# Which of the crystals of space group P-6m2 that contain nitrogen has the desired formation energy?

The task is to find, among 8 crystals of space group P-6m2 that contain nitrogen, one whose formation energy equals −1.66 eV/atom to within 0.10 eV/atom. Candidates are calculated one after another with LDA, using GPAW.

For each candidate, the mean nearest-neighbour distance is already known from previous calculations:

| candidate | mean nearest-neighbour distance (Å) |
|---|---|
| Al2PN | 2.10 |
| Sc2BrNF2 | 2.20 |
| La2BrNF2 | 2.49 |
| Y2BrNF2 | 2.34 |
| HfNbN2 | 2.21 |
| TaRu2N3 | 2.10 |
| TaW2N3 | 2.17 |
| B3AsN2 | 1.66 |

Earlier results for crystals of space group P-6m2 that contain nitrogen show that those with a larger mean nearest-neighbour distance mostly have a lower formation energy, and this guides the choice among the candidates.

For Y2BrNF2, the first crystal examined, the result is −3.03 eV/atom. The last result lies below the target, which points to a crystal with a smaller mean nearest-neighbour distance. Al2PN, at 2.10 Å, produces −0.05 eV/atom. A linear estimate from the last two results gives a mean nearest-neighbour distance of about 2.23 Å. HfNbN2 is nearest among those left. Its mean nearest-neighbour distance is 2.21 Å, and it gives −1.67 eV/atom. This crystal is therefore the one sought, and the search ends here.